### Which of the crystals of two elements reaches the wanted band gap?

Which of 10 crystals of two elements has a band gap of 1.2 eV, within 0.1 eV? We calculate the band gap one candidate at a time with PBE in Elk 10.4.9. Before these calculations, r2SCAN relaxes all crystal structures.

Below, we list the mean atomic mass of each candidate, available before the search.

| candidate | mean atomic mass (u) |
|---|---|
| PdTe2 (CdI2 type) | 120.54 |
| ZnS (wurtzite) | 48.72 |
| AgCl (zinc blende) | 71.66 |
| RhRu (R-3m) | 101.99 |
| Bi2O3 (P-3m1) | 93.19 |
| InCu (R-3m) | 89.18 |
| AgMo (Cmmm) | 101.91 |
| BP (wurtzite) | 20.89 |
| TaC (zinc blende) | 96.48 |
| GaP (zinc blende) | 50.35 |

Earlier results for crystals of two elements show that those with a higher mean atomic mass mostly have a smaller band gap, and this guides the choice. The first candidate is TaC, and its band gap comes out at 0.0 eV. The last value lies below the target, so the next candidate needs a lower mean atomic mass. We choose GaP (50.35 u), which gives 1.6 eV. A linear estimate from the last two results suggests a mean atomic mass of roughly 61.88 u. The closest remaining candidate is AgCl, with 71.66 u, whose calculation yielded 1.3 eV. This is the crystal in question, and the search ends after three runs.